This section looks for the biaxial strain in the (0001) plane that gives LuRuB (P-62m) a volume per atom of 13.942 Å³, allowing a tolerance of 0.020 Å³. The calculations were carried out with PET-OMAD-S in UPET. The calculations were limited to the settings -2, -1, 0, +1 and +2 %. Any answer therefore refers to one of these values rather than to a point in between.

The first run, at 0 %, gives 13.657 Å³. It is known that stretching a crystal usually gives it more volume. As the result up to this point was too low, this pointed towards +1 %, which gave 13.790 Å³. A straight line through the last two runs reaches the target at about +2.1 %. The nearest available setting is +2 %, which gives 13.936 Å³. The result is within the tolerance of the target, so the search finished after three runs.